# Al2FeNi (Heusler): the share of Ni replaced by Co required for a prescribed density

Calculations at the PBE level in the unnamed plane-wave code were used to locate the share of Ni replaced by Co at which Al2FeNi (Heusler) attains a density of 5.922 g/cm³, to within 0.005 g/cm³. Runs can be carried out only at 0, 25, 50, 75 and 100 %, with no intermediate settings.

A first calculation at 75 % gives a value of 5.973 g/cm³. This exceeds the target, so a second run at 100 % was needed to see which way to proceed, and it gives 5.992 g/cm³. From a straight line through the last two points, the target should lie at roughly 8 %. The run at 0 %, the nearest setting available, yields 5.887 g/cm³. A straight line through the last two runs reaches the target at about 33 %. The nearest available setting is 25 %, which gives 5.923 g/cm³. The value is within the tolerance, which ends the search.